Among 10 crystals of three elements, one is to be found whose formation energy equals -1.0036 eV/atom within a tolerance of 0.0500 eV/atom. The candidates are calculated one after another, with PW91 in VASP 6.6.1.

The table below lists the volume per atom of the candidates, taken from earlier calculations.

```
candidate              volume per atom (Å³)
Mg2SnO4 (spinel)                       11.6
Ge2Sn3C (P3m1)                         25.4
Ta2VN3 (P-6)                           10.9
HfPtGe (half-Heusler)                  19.7
Si3Ge3Sn2 (Cm)                         25.3
MgGeN2 (R-3m)                           9.7
MgAg4Ge (P-6m2)                        18.2
Ti2Nb3N5 (I4/mmm)                      10.5
Al2CuRu3 (P-3m1)                       13.4
Cu5AgSn6 (R-3)                         20.2
```

Earlier results for crystals of three elements show a tendency for a larger volume per atom to go with a higher formation energy, and this tendency guides the search.

The first candidate is Mg2SnO4, and its formation energy is found to be -2.3475 eV/atom. As the result is too low, HfPtGe is taken next, its volume per atom of 19.7 Å³ being larger. The calculation gives -0.9838 eV/atom. The crystal sought has thus been found, after two runs.